Tuning the band gap of Sb8Se5S7 (Pm) through the share of Se replaced by Te

We searched for the share of Se replaced by Te that gave Sb8Se5S7 (Pm) a band gap of 0.52 eV, within 0.02 eV. The calculations used r2SCAN+rVV10 in VASP. Before these calculations, the structures were relaxed with PBE+D3(BJ). Runs were possible only at 0, 20, 60, 80 and 100 %.

First we tried 0 %. That gave 1.07 eV. The first run had used the setting at one end of the range. Its result was too high. Only settings on one side were left. The next was 60 %. It gave 0.69 eV. We drew a straight line through the last two results. It hit the target near 87 %. We ran the closest setting, 80 %, and got 0.58 eV. A linear estimate put the target at about 91 %. The next run used 100 %, the nearest setting. Result: 0.53 eV. The result was close enough to the target of 0.52 eV. The search ended after four runs.

All runs described above are collected here, in the order in which they were done.

```
share replaced (%)  band gap (eV)
0                            1.07
60                           0.69
80                           0.58
100                          0.53
```